### Finding the strain along [100] under uniaxial stress at which TaNb2N3 (Amm2) reaches a given uniaxial stress

For TaNb2N3 (Amm2), a uniaxial stress of -10.26 GPa is wanted, with a tolerance of 0.90 GPa. The strain along [100] under uniaxial stress is changed from run to run, and the uniaxial stress is calculated each time with PET-MAD-S 1.6 in UPET. The choice of settings is limited, since a run can be set up only at -1.5, -0.75, +0.75 and +1.5 %.

A value of -5.04 GPa is found in the first run, which is made at -0.75 %.

The result obtained so far is too high. This can be corrected by using the fact that more stretching needs more tensile stress. On that basis -1.5 % is chosen, giving -9.92 GPa.

The result is close enough to the target, -10.26 GPa, and no further runs are needed. In total, two runs were made.